Among 8 crystals that contain magnesium, we seek one whose effective hole mass equals 1.17 mₑ within 0.04 mₑ. The effective hole mass is computed with PBEsol in VASP, for a single candidate per run. Earlier calculations already give the minimum direct gap for every candidate. These values are collected in the following table.

<table>
<tr><th>candidate</th><th>minimum direct gap (eV)</th></tr>
<tr><td>MgMoO4 (I4_1/amd)</td><td>3.68</td></tr>
<tr><td>MgZn2Cd2Te5 (Imm2)</td><td>1.06</td></tr>
<tr><td>MgCdTe2 (P-4m2)</td><td>1.42</td></tr>
<tr><td>MgZn4S5 (I-4)</td><td>2.32</td></tr>
<tr><td>MgSc4ZnS8 (F-43m)</td><td>0.87</td></tr>
<tr><td>MgZnO2 (P4/mmm)</td><td>2.82</td></tr>
<tr><td>MgCd4Se5 (I-4m2)</td><td>0.81</td></tr>
<tr><td>MgZn2Se3 (I-4m2)</td><td>1.57</td></tr>
</table>

To guide the choice, we rely on a trend seen in earlier results for crystals that contain magnesium: where the minimum direct gap is larger, the effective hole mass is mostly larger as well.

1. Run 1: MgZn2Se3, which gives 0.30 mₑ.
2. That is too low, so a crystal with a larger minimum direct gap is next: MgZn4S5, with a minimum direct gap of 2.32 eV. It gives 0.41 mₑ.
3. The value falls short of the target. A candidate with a larger minimum direct gap is MgZnO2 (2.82 eV), and its result is 0.74 mₑ.
4. Joining the two latest results by a straight line, we expect the target near a minimum direct gap of 3.47 eV. We take MgMoO4, whose minimum direct gap of 3.68 eV is nearest, and obtain 3.77 mₑ.

The search ends here without a match. The results so far and the rule that guided the search indicate that the wanted crystal should have a minimum direct gap between 2.82 eV and 3.68 eV, but none of the untried candidates falls in that range. The closest result came from MgZnO2, with 0.74 mₑ. In all, four runs were made.